For Al3In2CuO8 (Cm), the biaxial strain in the (001) plane was sought at which the calculated strain normal to the plane equals 0.9 % within 0.2 %. All runs used PBE in the unnamed code. At -1.6, -0.8, +0.8 and +1.6 %, and at no other setting, runs could be performed.

At +1.6 %, the initial value is −1.7 %. Given that a crystal that is stretched in a plane usually gets thinner across it, and that the value so far is too low, the next setting is −0.8 %. It gives 0.9 %. Since this is within the tolerance, no further runs are needed, and the search is complete after two runs.